The aim was to find which of 9 crystals of space group R3 had an effective electron mass of 0.22 mₑ, within 0.01 mₑ. The effective electron mass was calculated for one candidate at a time with PBEsol in the unnamed plane-wave code. Earlier calculations had already given the band gap for every candidate, as shown in the following table.

| candidate | band gap (eV) |
|---|---|
| Zn3TeO6 | 1.22 |
| Na2TaNbO6 | 2.69 |
| ScAlGaInO6 | 3.09 |
| Si13Sn | 0.47 |
| Y3InO6 | 3.60 |
| HfZn2SnO6 | 2.35 |
| Zn4Si3GeO12 | 3.08 |
| LiTa2AgSe6 | 0.47 |
| LuY3O6 | 4.32 |

In earlier results for crystals of space group R3, those with a larger band gap mostly also had a larger effective electron mass, and this trend guided the search.

The first calculation, for Y3InO6, gave an effective electron mass of 0.44 mₑ. This was too high, so a crystal with a smaller band gap came next: Zn3TeO6, with a band gap of 1.22 eV. It gave 0.22 mₑ. This crystal met the target of 0.22 mₑ and was therefore the one sought.